Looking among 11 crystals of three elements for a shear modulus of 45.74 GPa within 5.00 GPa. Shear modulus is calculated for one candidate at a time, with PET-OMat-S in UPET 0.3.1. The mean nearest-neighbour distance of each candidate is known from earlier calculations.

| candidate | mean nearest-neighbour distance (Å) |
|---|---|
| CdHg5Te6 (Pm) | 2.883 |
| HfVO4 (Pmc2_1) | 1.872 |
| TaSi5C6 (P31m) | 1.909 |
| Fe2GeSn (P-6m2) | 2.527 |
| DyFeCo4 (P-6m2) | 2.492 |
| YTiO3 (cubic perovskite) | 2.109 |
| HfZn2Ge (P4/mmm) | 2.798 |
| MnFeSb (P-62m) | 2.586 |
| BPC2 (P222_1) | 1.713 |
| ZrTiC2 (Pmmn) | 2.223 |
| MgOsO3 (R-3) | 2.005 |

The choice is guided by earlier results for crystals of three elements: where the mean nearest-neighbour distance is larger, the shear modulus is mostly lower. Start with ZrTiC2. Its shear modulus is 154.67 GPa. This is too high, so a crystal with a larger mean nearest-neighbour distance is taken next: HfZn2Ge, whose mean nearest-neighbour distance is 2.798 Å. It gives 44.23 GPa. This crystal lies within tolerance of the target, and the search is complete.